### Screening of crystals that contain indium for a target minimum direct gap

Among 10 crystals that contain indium, the aim was to find one with a minimum direct gap of 2.6 eV, within 0.1 eV. Each candidate was calculated separately with r2SCAN in VASP.

The following table gives the volume per atom of the candidates, which had been calculated earlier.

| candidate | structure | volume per atom (Å³) |
|---|---|---|
| Al2InAs2P | I-4m2 | 23.702 |
| In3AgP2Se2 | P-4m2 | 26.864 |
| InPO4 | Pnma | 12.435 |
| YInSi2O7 | C2 | 12.480 |
| AlIn3N4 | Pc | 14.146 |
| ScIn3O6 | Cm | 12.957 |
| AlIn4N5 | R3m | 14.574 |
| InCuSeS | P-4 | 22.827 |
| In2Sn2O7 | Fd-3m | 12.251 |
| LuScIn2N4 | Cm | 12.601 |

Since earlier results for crystals that contain indium mostly paired a larger volume per atom with a smaller minimum direct gap, this was used to decide which candidate to try.

The first calculation was for InPO4, and the result was 3.8 eV. This was too high, so a crystal with a larger volume per atom was chosen next: AlIn4N5, whose volume per atom was 14.574 Å³. It gave 0.3 eV. From a straight line through the last two results, the target corresponded to a volume per atom of about 13.168 Å³. Among the candidates left, ScIn3O6 was nearest at 12.957 Å³. Its result was 2.6 eV. This crystal was therefore the one sought, found after three runs.